Target: a lattice parameter a of 5.5759 Å, within 0.0100 Å, for BaZrO3 (I4/mcm). Setting varied: share of Ba replaced by Ca. Method: LDA in SIESTA. No setting other than 0, 25, 50, 75 and 100 % can be run.

The search starts at 50 %, which gives 5.6881 Å. Above the target, and with one run the way to go is unclear. The run at 75 % gives 5.6375 Å. The direction was right, the step too small. At 100 %, further along, the value is 5.5746 Å. This matches the target within the tolerance. The search ends here, after three runs. Exactly 5.5759 Å would follow at about 99.5 %, by interpolation between the runs.

All runs described above are listed below in the order they were made.

| share replaced (%) | a (Å) |
|---|---|
| 50 | 5.6881 |
| 75 | 5.6375 |
| 100 | 5.5746 |